Which of 9 crystals that contain hafnium has an effective electron mass of 0.226 mₑ, within 0.030 mₑ? Candidates are run in turn with PBE in VASP 6.6.1. Starting point: band gap per candidate, from earlier calculations.

| candidate | band gap (eV) |
|---|---|
| K2Li2HfTiN4 (I-42m) | 2.00 |
| BaSrHfPbO6 (F-43m) | 2.12 |
| Hf5SiN8 (R-3m) | 1.08 |
| HfCd2SnO6 (I4/m) | 1.12 |
| HfSnPb2O6 (P4mm) | 2.48 |
| SrHf2PbO6 (Pmm2) | 3.33 |
| Hf3SnO8 (C2/m) | 2.61 |
| Zr2HfO6 (P-3m1) | 3.39 |
| HfGe3O8 (P2/m) | 1.29 |

Guiding rule, from earlier results for crystals that contain hafnium: the band gap and the effective electron mass mostly rise together, so a larger band gap points to a larger effective electron mass.

The search begins with Zr2HfO6, for which the result is 0.911 mₑ.

The result is too high. HfCd2SnO6, with a smaller band gap (1.12 eV), follows and gives 0.234 mₑ.

This is the crystal that was looked for, and the search ends.